## Setting pressure so that Sr2ZrTiO6 (I4/m) has the wanted mean nearest-neighbour distance

At which pressure does the mean nearest-neighbour distance of Sr2ZrTiO6 (I4/m) reach 2.100 Å, within 0.001 Å? We answer this with CHGNet 0.3.0 calculations in the chgnet package. The settings available for the runs are 0, 1.5, 3 and 6 GPa, and no others.

The first run, at 0 GPa, gives 2.127 Å. Our value is too high, and pressure usually brings the atoms closer together. The search therefore moves to 3 GPa, where we get 2.112 Å. A straight line through the last two runs reaches the target at about 5.4 GPa. The nearest available setting is 6 GPa, which gives 2.100 Å. The result matches the target within the tolerance, so we stop here.